The task is to locate the pressure for which the band gap of Li2Nb4O11 (C2/m) equals 2.55 eV, with a tolerance of 0.01 eV. All runs use rev-vdW-DF2 in CP2K. For the relaxation of the structures, which was done first, PBE+D3(BJ) was used. Runs can be carried out at 0, 3, 6, 9 and 12 GPa, and at no other settings.

The first run, at 0 GPa, gives 2.63 eV. Because the opening run at the extreme end of the range already produced a value above the target, the search could move in one direction only. At 3 GPa the result was 2.59 eV.

Drawing a straight line through the two most recent results puts the target near 6.0 GPa. The closest setting that can be used, 6 GPa, yields 2.55 eV. With this value inside the tolerance, no further runs are needed.